**A search of crystals of space group Pm that contain sulfur for a given band gap**

Out of 12 crystals of space group Pm that contain sulfur, I looked for one with a band gap of 1.323 eV, within 0.070 eV. Each candidate was calculated in turn using HSE06 in VASP 6.6.1. The geometries come from an earlier relaxation with r2SCAN.

The mean atomic mass was already available for all the candidates and is listed below.

| candidate | mean atomic mass (u) |
|---|---|
| Ag6AsPS8 | 63.1 |
| TaNbS5 | 62.0 |
| Cd4TeSe2S | 95.9 |
| Cd5TeSe3S | 95.9 |
| In4TeS3 | 85.4 |
| Cd10Te3Se5S2 | 98.3 |
| LaLu4Sc3S12 | 67.9 |
| MgCdHg2SeS3 | 89.1 |
| MgZn3SeS3 | 49.4 |
| Cd2Ag4GeSnS8 | 69.0 |
| Cd2Pb2TeSe2S | 119.6 |
| Al2Cu2S3O | 36.7 |

For crystals of space group Pm that contain sulfur, earlier results suggest that a higher mean atomic mass usually goes with a smaller band gap. This trend helped to decide which candidate to try next.

The first candidate is In4TeS3, and its band gap comes out as 1.699 eV.

Since the result is too high, I moved to Cd4TeSe2S, whose mean atomic mass is higher at 95.9 u, and this gives 1.295 eV.

This lies close enough to the target of 1.323 eV, so the search ended with this crystal after two runs.